Using PET-OMat-S in UPET, I went through 17 crystals that contain lead one at a time to find one with a volume per atom of 31.2 Å³, allowing 0.7 Å³. I already had the mean atomic mass for all candidates:

```
candidate                  mean atomic mass (u)
ZrCuPb2 (P4/nmm)                          142.3
Pb4TeSe2S (R3m)                           143.3
CdPbSe2 (R-3m)                            119.4
LiPb (Fd-3m)                              107.1
BaSrTiPbO6 (Pmm2)                          57.6
Zn3Pb3Se4S2 (P4mm)                         99.8
Si3Ge2Pb3C4 (Cm)                           74.9
ZnPbAsP (R3m)                              94.6
ScPb2PO6 (P4/mmm)                          58.6
ScTaPb2O6 (Pmm2)                           73.6
Si2PbC3 (I-4m2)                            49.9
HgPbS2 (P3m1)                             118.0
ZrTiPb2O6 (P4/mmm)                         64.9
Si7Pb3 (I-4m2)                             81.8
Pb5TeS4 (R-3m)                            129.2
V3Mn3SnPb (P3m1)                           80.4
BaPbO3 (cubic perovskite)                  78.5
```

In earlier results for crystals that contain lead, the volume per atom was mostly larger when the mean atomic mass was higher, which I used to pick the next candidate.

I started with BaSrTiPbO6, which gave 14.8 Å³. The result fell short, so the next pick was Pb5TeS4, which has a higher mean atomic mass (129.2 u). That gave 28.6 Å³. The last two points, on a straight line, pointed to a mean atomic mass of about 142.7 u. Among the remaining crystals, ZrCuPb2 with 142.3 u was closest. It gave 22.1 Å³. The step to ZrCuPb2 led away from the target, against expectation, so the mean atomic mass did not tell the whole story. The search continued. Since the value was too low, I went for Pb4TeSe2S, with a higher mean atomic mass of 143.3 u. It came out at 30.5 Å³. With this crystal inside the tolerance, the search was complete after four runs.